Search among crystals of two elements for a target density of states near the Fermi level

The aim was to find which of 13 crystals of two elements had a density of states near the Fermi level of 0.723 states/eV per atom, within 0.030 states/eV per atom. The density of states near the Fermi level was calculated with HISS+SOC in the unnamed code for one candidate at a time. The crystal structures had been relaxed beforehand with r2SCAN. The table below gives the known mean atomic mass of each candidate.

| candidate | mean atomic mass (u) |
|---|---|
| Pt3Rh (Cmmm) | 172.04 |
| IrRu (R-3m) | 146.64 |
| Zr3C2 (R-3m) | 59.54 |
| AlRu5 (P-6m2) | 88.72 |
| AlCu3 (P6_3/mmc) | 54.41 |
| Sc2Sb (P4/nmm) | 70.56 |
| NbN (NiAs type) | 53.46 |
| PtIr (R-3m) | 193.65 |
| PtRu5 (P-6m2) | 116.74 |
| W2P3 (P-6m2) | 92.12 |
| Ta2P3 (P-6m2) | 90.96 |
| Nb2P3 (P-6m2) | 55.75 |
| CuRu5 (P-6m2) | 94.82 |

Earlier work on crystals of two elements had shown a general tendency for a higher mean atomic mass to accompany a higher density of states near the Fermi level, and the search followed this tendency.

The search began with W2P3, which gave a density of states near the Fermi level of 0.161 states/eV per atom. To raise the result, a candidate with a higher mean atomic mass was selected, namely PtIr (193.65 u). It gave 0.933 states/eV per atom. By a linear estimate from the two latest results, the target corresponds to a mean atomic mass of about 166.03 u. The closest remaining candidate, Pt3Rh at 172.04 u, yielded 0.968 states/eV per atom. The outcome for Pt3Rh did not follow the rule of thumb, showing that the mean atomic mass was only a partial guide, and the search continued. As the value exceeded the target, the next candidate was PtRu5, whose mean atomic mass was lower at 116.74 u. The result was 0.705 states/eV per atom. The crystal was therefore the one sought, and the search concluded.